## Screening of crystals of space group P6_3mc for a given mean nearest-neighbour distance

Which of 14 crystals of space group P6_3mc has a mean nearest-neighbour distance of 2.39 Å, within 0.03 Å? Mean nearest-neighbour distance is calculated for one candidate at a time with WC in SIESTA.

Mean atomic mass is already known for each candidate:

```
candidate  mean atomic mass (u)
AlGa2N3                      35
HgS                         116
CdS                          72
ZrSiC2                       36
ZrAlWC                       79
NbGaC2                       47
ZnHgS2                       83
ZnS                          49
HfSiC2                       58
TiSiC2                       25
MoSn                        107
SiSn                         73
TiSn                         83
SnC                          65
```

Earlier results for crystals of space group P6_3mc show that those with a higher mean atomic mass mostly have a larger mean nearest-neighbour distance. This guides the choice of candidates. First calculated: ZrAlWC, with a mean nearest-neighbour distance of 2.33 Å. The result falls short of the target. The next choice, ZnHgS2, has a higher mean atomic mass of 83 u and gives 2.40 Å. Search complete: this crystal meets 2.39 Å.